The task is to find the thickness of a hydrogen-capped film with (110) faces at which SiC (zinc blende) has an ionisation energy of 5.91 eV, to within 0.01 eV. The answer is sought through HSE06 calculations in VASP. Structural relaxation had been carried out earlier with PBE. Results can be obtained at 4.6, 9.3, 13.9 and 18.6 Å and at no other setting.

The first calculation, at 18.6 Å, yields 5.69 eV. The search began at the end of the range. That first value was too low. So the remaining settings all lie on one side. Next comes 9.3 Å, which gives 5.73 eV. Further along in the same direction, at 4.6 Å, the result is 5.91 eV. The result meets the target within the tolerance, and the search stops here, after three runs.